The aim is to find which of 11 copper-doped crystals has a substitution energy of 2.2 eV, within 0.1 eV. The substitution energy is calculated for one candidate at a time with SevenNet-l3i5 in SevenNet. For each candidate, the distance to the site's neighbours was already available from earlier calculations:

| candidate | crystal structure | defect | mean distance to neighbours (Å) |
|---|---|---|---|
| CeMgPd | P-62m | Cu-doped, cell of 27 atoms | 3.0211 |
| LaAl2Ru2B | P4/mmm | Cu-doped, cell of 24 atoms | 2.1155 |
| MgZnSn2O6 | R3 | Cu-doped, cell of 40 atoms | 2.0657 |
| VFeB2 | Amm2 | Cu-doped, cell of 28 atoms | 2.2441 |
| Al6Ni2IrRu3 | P4mm | Cu-doped, cell of 24 atoms | 2.6079 |
| MgAlGaO4 | Imma | Cu-doped, cell of 28 atoms | 1.9894 |
| PdSe2 | Pa-3 | Cu-doped, cell of 24 atoms | 2.6310 |
| Zn2CdTe3 | P6_3mc | Cu-doped, cell of 36 atoms | 2.6226 |
| Mg3H3N | Pm-3m | Cu-doped, cell of 28 atoms | 2.1215 |
| MgHgTeSe | R3m | Cu-doped, cell of 28 atoms | 2.5089 |
| TaBe2 | cubic Laves | Cu-doped, cell of 24 atoms | 2.7414 |

The next candidate was chosen using a trend from earlier results for copper-doped crystals: a larger distance to the site's neighbours mostly goes with a lower substitution energy. For the first candidate, Cu-doped MgAlGaO4, the result is 5.0 eV. The value lies above the target. The next candidate, Cu-doped PdSe2, has a larger distance to the site's neighbours of 2.6310 Å and gives 0.4 eV. Too low, so a crystal with a smaller distance to the site's neighbours is tried: Cu-doped VFeB2, at 2.2441 Å, which gives 1.4 eV. Because this is too low, we move to a smaller distance to the site's neighbours and calculate Cu-doped MgZnSn2O6, whose distance to the site's neighbours is 2.0657 Å. This gives 2.3 eV. The result matches the target of 2.2 eV within the tolerance, so this crystal is the one sought.